The question here is at which share of Nb replaced by Mo the volume per atom of NbCo2 (cubic Laves) reaches 12.42 Å³, within 0.03 Å³. I answered it with PBE calculations in the unnamed code. I could run the calculations only at the following settings: 0, 25, 50, 75 and 100 %.

The first run, at 0 %, gave 12.69 Å³.
Since the first result, taken at the outermost setting, was too high, only one direction was left to explore. The next run used 25 % and returned 12.57 Å³.
A straight line through the last two runs reaches the target at about 56 %. The nearest available setting is 50 %, and it gave 12.43 Å³.
With this value inside the tolerance, I ended the search, having made three runs.